Tuning the maximum zone-centre phonon frequency without LO shift of HfRh3 (Cu3Au type) by varying the biaxial strain in the (001) plane

This search looked for the biaxial strain in the (001) plane that gave HfRh3 (Cu3Au type) a maximum zone-centre phonon frequency without LO shift of 230 cm⁻¹, within 1 cm⁻¹. The maximum zone-centre phonon frequency without LO shift was calculated with rev-vdW-DF2, using CP2K 2026.2. The only settings at which runs could be carried out were -3.6, -2.4, -1.2 and 0 %.

A first run was made at 0 %. It gave 205 cm⁻¹. The value from the first run was too low, and that run had been made at one end of the range of settings. This left only settings on one side, and of these -2.4 % was run next, giving 220 cm⁻¹. From a straight line through the two most recent runs, the target lay at about -4.0 %. The next run was made at -3.6 %, the nearest available setting, and gave 230 cm⁻¹. The result was within the tolerance, and the search ended here after three runs.